# Selecting from films that contain vanadium a crystal with a chosen density of states near the Fermi level

The task is to find which of 13 films that contain vanadium has a density of states near the Fermi level of 1.3 states/eV per atom, within 0.1 states/eV per atom. The density of states near the Fermi level is calculated with PBE in GPAW, one candidate at a time. The table below lists the mean nearest-neighbour distance of each candidate, as known from earlier calculations.

| candidate | crystal structure | film | mean nearest-neighbour distance (Å) |
|---|---|---|---|
| TaVSe4(010) | Cmmm | 8.9 Å | 2.4754 |
| VW(100) | Cmmm | 7.7 Å | 2.5723 |
| VPt2(001) | Immm | 4.2 Å | 2.7376 |
| NbV(100) | Cmmm | 4.8 Å | 2.5573 |
| NbVC(11-20) | P3m1 | 6.1 Å | 2.0223 |
| TaV4(110) | C2/m | 12.2 Å | 2.4772 |
| TiVCo2Si2(010) | P2_1/m | 5.5 Å | 2.3319 |
| Ta4V3Mo2C9(001) | – | 14 Å, Mo at the surface | 2.1241 |
| VO2(001) | rutile | 4.3 Å | 1.8171 |
| V3Cr2B10(11-20) | – | 8 Å, Cr at the surface | 1.8968 |
| TaVN(100) | P4/nmm | 4.6 Å | 2.0265 |
| V2CN(110) | P4/mmm | 8.3 Å | 2.0025 |
| VS(100) | Pnma | 8.8 Å | 2.3187 |

The choice is guided by what earlier results show for films that contain vanadium: a larger mean nearest-neighbour distance usually comes with a higher density of states near the Fermi level. The first candidate is Ta4V3Mo2C9(001), whose density of states near the Fermi level comes out as 0.5 states/eV per atom. The value falls short, so we pick VW(100), whose mean nearest-neighbour distance is larger at 2.5723 Å. It yields 1.5 states/eV per atom. Joining the last two results by a straight line, we expect the target at a mean nearest-neighbour distance of about 2.4827 Å. Among those left, TaV4(110) (2.4772 Å) is nearest and gives 1.5 states/eV per atom. To bring the value down, we move to a smaller mean nearest-neighbour distance and take TiVCo2Si2(010), at 2.3319 Å. The calculation gives 1.3 states/eV per atom. This crystal satisfies the search, which ends here after four runs.